Goal: find the pressure that gives FeCo (Cmmm) a density of 8.47 g/cm³, to within 0.02 g/cm³. Method: PET-OMat-S in UPET. The available settings are 0, 2, 4, 6 and 8 GPa. No other values can be run.

The first run is at 0 GPa. It gives 8.37 g/cm³.

So far the value is too low. Physics helps here: pressure raises the density. The next run therefore uses 2 GPa and gives 8.46 g/cm³. The result lies within the tolerance, so the search is over.